### ZnBeS2 (P3m1): in-plane stress against biaxial strain in the (0001) plane

Aim: find the biaxial strain in the (0001) plane at which ZnBeS2 (P3m1) has an in-plane stress of -3.0 GPa, within 0.5 GPa. Method: PBE, run in Quantum ESPRESSO. The choice is restricted to -3, -1.5, +1.5 and +3 %.

A first run is made at -3 %. It gives -5.6 GPa.

So far the result is too low. It is known that more stretching needs more tensile stress. The search therefore moves to +1.5 %, which gives 2.4 GPa.

On a linear estimate the target lies at about -1.5 %. The nearest setting that can be used is -1.5 %. It gives -2.7 GPa.

That is within the tolerance, so the search ends here.